This search goes through 12 crystals that contain nickel to find one with a bulk modulus of 203.55 GPa, within 4.00 GPa. The bulk modulus is calculated with LDA in VASP, one candidate at a time.

Here is the volume per atom of every candidate, taken from earlier calculations:

```
candidate           volume per atom (Å³)
TiNiWMo (F-43m)                   13.945
TiZnNi2 (Heusler)                 11.759
YNi2 (cubic Laves)                14.229
FeNiS4 (P2/m)                     13.453
NiIrSi4 (P4/mmm)                  13.976
NiAg (WC type)                    13.156
ZnNi2Ge (Heusler)                 11.434
Al3NiPd (P3m1)                    14.328
ZrHfNi2Sn2 (R3m)                  18.022
MnZn2Ni (P4/mmm)                  11.592
AlNi2 (I4/mmm)                    10.911
MnNi2 (CdI2 type)                 10.000
```

For crystals that contain nickel, earlier results show a common pattern: when the volume per atom is larger, the bulk modulus is mostly lower. Let's use that to pick candidates.

1. We begin with ZrHfNi2Sn2. Its calculated bulk modulus is 147.35 GPa.
2. That falls short, so the next candidate is YNi2, with a smaller volume per atom of 14.229 Å³. Its result is 145.76 GPa.
3. The result for YNi2 moved away from the target, against the rule of thumb. So volume per atom is not all that counts, and the search continues. Because the result is too low, we choose ZnNi2Ge, whose volume per atom of 11.434 Å³ is smaller. Its result is 193.87 GPa.
4. From the last two results, a linear estimate points to a volume per atom of roughly 10.872 Å³. We try AlNi2, whose volume per atom of 10.911 Å³ is nearest, and obtain 203.03 GPa.

This is the crystal we were looking for, so the search is finished.